For LaCu2 (P6/mmm), the pressure giving a Drude plasma energy of 5.437 eV within 0.003 eV is located with PBEsol calculations in Quantum ESPRESSO. Results can be obtained at 0, 2.5, 5, 7.5 and 10 GPa and at no intermediate or additional settings.

A first run is made at 5 GPa, giving 5.399 eV. The value is too low. To find which way to go, a run at 2.5 GPa is made, giving 5.357 eV.

From a straight line through the last two results, the target is expected at about 7.3 GPa. The run at 7.5 GPa, the nearest possible, gives 5.429 eV. The last step went the right way but not far enough, so 10 GPa is tried next. It gives 5.437 eV. The target of 5.437 eV is thus met within the tolerance, and the search is concluded after four runs.

A complete list of the runs, in chronological order, is given below.

```
pressure (GPa)	Drude plasma energy (eV)
5	5.399
2.5	5.357
7.5	5.429
10	5.437
```